## Search over pressure for a given volume per atom of ZrHf3O8 (Cmmm)

For ZrHf3O8 (Cmmm), we look for the pressure at which the volume per atom equals 10.74 Å³ within a tolerance of 0.02 Å³. The answer is found by running PBE calculations in VASP at several settings. Calculations in this data set can be run only at 0, 2.5, 5 and 7.5 GPa, and no intermediate settings are available.

A first calculation at 2.5 GPa returns 10.84 Å³.

The value so far was too high, and since pressure lowers the volume per atom, the search moved to 5 GPa, which gave 10.74 Å³.

This is within the tolerance of the target, so the search ended here after two runs.